## Finding the share of Ru replaced by Co at which AlRu (CsCl type) reaches a target product of resistivity and mean free path

Which share of Ru replaced by Co gives AlRu (CsCl type) a product of resistivity and mean free path of 13.54 ×10⁻¹⁶ Ω m², within 0.60 ×10⁻¹⁶ Ω m²? Runs with PBEsol in VASP 6.6.1 are carried out until this is settled. Each run must use one of the following settings: 0, 33.3, 66.7 and 100 %.

Starting at 33.3 %, the value comes out as 8.60 ×10⁻¹⁶ Ω m².

Too low so far. To find out which way the value moves, we try 66.7 % and obtain 13.43 ×10⁻¹⁶ Ω m².

This agrees with the target of 13.54 ×10⁻¹⁶ Ω m² within the tolerance, which concludes the search after two runs.